The question is which of 10 crystals that contain gallium has an elastic constant C13 of 36.0 GPa, to within 3.0 GPa. To answer it, we calculate the elastic constant C13 candidate by candidate, using PET-OMat-S in UPET 0.3.1.

Each candidate's formation energy is known from earlier calculations, as shown in this table:

\begin{tabular}{lrr}
\hline
candidate & structure & formation energy (eV/atom) \\
\hline
MgMn6Al2GaAs3 & P-6m2 & -0.194 \\
Al4Ga3Sb5As2 & R3m & -0.174 \\
YAl2GaN4 & P-42m & -1.064 \\
CaTiGa4 & P6/mmm & -0.312 \\
HfMn6Ga6 & P6/mmm & -0.215 \\
Y3Sc3GaN7 & R3m & -1.555 \\
Ga3In4AsP6 & R3m & -0.266 \\
Mg4GaNi5 & P4/m & -0.225 \\
LaMn4Ga8 & I4/mmm & -0.266 \\
AlGa4P5 & R3m & -0.463 \\
\hline
\end{tabular}

We can use a trend seen in earlier results for crystals that contain gallium. Those with a higher formation energy mostly have a lower elastic constant C13, which tells us where to look.

The first candidate is Al4Ga3Sb5As2, which gives 24.9 GPa. Too low. So we look for a lower formation energy and choose CaTiGa4, at -0.312 eV/atom. Its result is 36.1 GPa. That is the crystal we wanted. The search ends here.